Searching crystals of space group P-3m1 for a target Young's modulus

Here the aim was a Young's modulus of 74 GPa, within 10 GPa, among 10 crystals of space group P-3m1. Each candidate was calculated in turn at the PET-MAD-S 1.6 level in UPET 0.3.1.

The mean nearest-neighbour distance of each candidate, known from earlier calculations, is listed in the following table.

```
candidate  mean nearest-neighbour distance (Å)
Ti2MoN3                                  2.117
SrMg2Bi2                                 3.052
AlGaRh2                                  2.576
Zr3C2                                    2.294
ZrTiTaN3                                 2.187
SrHfBr2                                  2.961
Ge2SnS3                                  2.755
TaNb2C3                                  2.236
BaCd2P2                                  2.786
Hf2TaC3                                  2.272
```

Earlier results for crystals of space group P-3m1 show that those with a larger mean nearest-neighbour distance mostly have a lower Young's modulus, and this trend guided the choice of candidates.

1. The first candidate, SrMg2Bi2, gives a Young's modulus of 55 GPa.
2. Being too low, the value calls for a smaller mean nearest-neighbour distance. For SrHfBr2, with 2.961 Å, the result is 68 GPa.

This crystal is therefore the one sought, and the search ended after two runs.